The effective electron mass is to be calculated with PBEsol in CP2K 2026.2, one crystal at a time, until one of 14 crystals of three elements is found with a value of 0.40 mₑ, within 0.04 mₑ. All calculations start from structures that were relaxed earlier with PBE.

For each candidate, the table lists the minimum direct gap obtained in earlier calculations.

\begin{tabular}{lr}
\hline
candidate & minimum direct gap (eV) \\
\hline
Li6TeO6 (R-3) & 3.2 \\
PbZrO3 (I4/mcm) & 2.2 \\
LiAg3Cl4 (C2/m) & 1.3 \\
ZrSiO4 (C2) & 4.7 \\
LaScO3 (P3m1) & 3.6 \\
Cd6Te5Se (P31m) & 0.4 \\
Ti2N2O (Cmc2\_1) & 2.1 \\
Li8PbO6 (R-3) & 2.4 \\
MgMn2Se3 (Cmcm) & 0.7 \\
Al6GaP7 (R3m) & 2.0 \\
Ta3SbO10 (Pm) & 1.5 \\
SrSnO3 (P4/mbm) & 1.7 \\
LuNbO4 (P2\_1) & 2.8 \\
Ag3SbS3 (R3c) & 1.4 \\
\hline
\end{tabular}

Earlier results for crystals of three elements show that those with a larger minimum direct gap mostly have a larger effective electron mass. This guides the choice of the next candidate.

The first candidate is Cd6Te5Se, with an effective electron mass of 0.04 mₑ.

Because the last result falls short of the target, Ag3SbS3 is taken next for its larger minimum direct gap of 1.4 eV. Its result is 0.41 mₑ.

That is within the tolerance, so this is the crystal the search was meant to find.